Our target is a density of 7.20 g/cm³ for NbMoSiC (R3m), within 0.01 g/cm³. We vary the biaxial strain in the (11-20) plane and calculate each setting with PBEsol in VASP 6.6.1. We restrict the search to -3.6, -2.4, -1.2 and 0 %, since the setup allows runs at these settings only.

Our first run uses 0 % and returns 7.12 g/cm³. The last run leaves the value too low. It is known that stretching a crystal usually lowers its density. Accordingly, the next run takes −1.2 %, giving 7.18 g/cm³.

The direction is right and the step too small. We go on to −2.4 % and get 7.25 g/cm³. Between −2.4 % and −1.2 %, which sit next to each other among the available settings, the result crosses 7.20 g/cm³ without either run landing within the tolerance. The search reports −1.2 % as the closest, at 7.18 g/cm³. Linear interpolation gives about −1.5 %.